Finding the biaxial strain in the (100) plane at which WMoTe2S2 (Cm) reaches a set effective hole mass

Using rev-vdW-DF2 in CP2K, runs at several settings of biaxial strain in the (100) plane are made until the effective hole mass of WMoTe2S2 (Cm) lies within 0.03 mₑ of 1.90 mₑ. Results can be obtained for -0.75, 0, +0.75 and +1.5 %, and for no other settings.

At +1.5 %, the first run gives 1.24 mₑ. Result of the first run: too low, at an extreme setting. That leaves the settings on one side only. Next: +0.75 %, which gives 1.36 mₑ.

Not far enough yet, so the search continues past the last setting to -0.75 %, with 1.89 mₑ. The search therefore ends here, after three runs, with a result close enough to 1.90 mₑ.

The table below collects every run from the steps above, in the order they were carried out.

| strain (%) | hole mass (mₑ) |
|---|---|
| 1.5 | 1.24 |
| 0.75 | 1.36 |
| -0.75 | 1.89 |